For Ti (hcp), we vary the pressure and calculate the volume per atom with PBEsol in VASP until it meets 15.9 Å³, within 0.1 Å³. Our setup supports runs at 0, 3, 6, 9 and 12 GPa only.

A first run at 9 GPa returns 15.5 Å³. The value so far is too low. Since pressure lowers the volume per atom, the search moves to 6 GPa, which gives 15.9 Å³. The target of 15.9 Å³ is met within the tolerance, so no further run is needed.